Here the question is which of 9 crystals that contain tungsten has an elastic constant C12 of 49.61 GPa, within 1.00 GPa. To answer it, I calculate the elastic constant C12 with PBE+D3(BJ) in the unnamed code, one crystal at a time.

I start from the formation energy of each candidate, known from earlier calculations:

| candidate | structure | formation energy (eV/atom) |
|---|---|---|
| WTeS | P6_3mc | -0.4625 |
| Ta2W2O11 | R-3m | -2.4551 |
| W2Te3Se | P3m1 | -0.1711 |
| W2Se3S | P-3m1 | -0.6531 |
| WSeS | P-3m1 | -0.7511 |
| Nb2W2Se7S | P3m1 | -0.7342 |
| WMoS4 | P-6m2 | -0.9884 |
| ZrWTe2S2 | P-6m2 | -0.7918 |
| WMoO4 | P-3m1 | -1.8926 |

Earlier results on crystals that contain tungsten link a higher formation energy to a lower elastic constant C12 in most cases, and I rely on that when picking candidates.

1. I start with W2Te3Se, whose elastic constant C12 comes out as 25.94 GPa.
2. To bring the value up, I go to a crystal with a lower formation energy: WTeS (-0.4625 eV/atom). It gives 33.57 GPa.
3. If I draw a straight line through the last two results, the target falls at a formation energy of about -1.0751 eV/atom. The closest remaining candidate is WMoS4, at -0.9884 eV/atom, and it yields 54.07 GPa.
4. Fitting a straight line through the two latest results, I estimate a formation energy of about -0.8740 eV/atom. No remaining crystal is closer than ZrWTe2S2, with -0.7918 eV/atom, which gives 49.25 GPa.

So this is the crystal the search was after, and I stop here.